**RbBr (rock salt): adjusting biaxial strain in the plane normal to [111] to reach a set volume per atom**

To find the biaxial strain in the plane normal to [111] at which the volume per atom of RbBr (rock salt) comes to 42.77 Å³ within 0.10 Å³, we ran PBE calculations in the unnamed code. Calculations could be set up at -2.5, -1.67, -0.42 and 0 % and at no other settings.

The first run, at -1.67 %, gave 42.49 Å³.

Because stretching a crystal usually gives it more volume and the last result was too low, the next setting followed directly: 0 %. Its run gave 43.20 Å³.

A straight line through the last two runs reached the target at about -1.01 %. The nearest available setting was -0.42 %, which gave 43.03 Å³.

Results for -1.67 % and -0.42 %, two neighbouring settings, enclosed the target of 42.77 Å³. Both lay outside the tolerance, so the search stopped without a match. Of the two, -0.42 % was closer with 43.03 Å³, and a linear estimate put the target at about -1.02 %.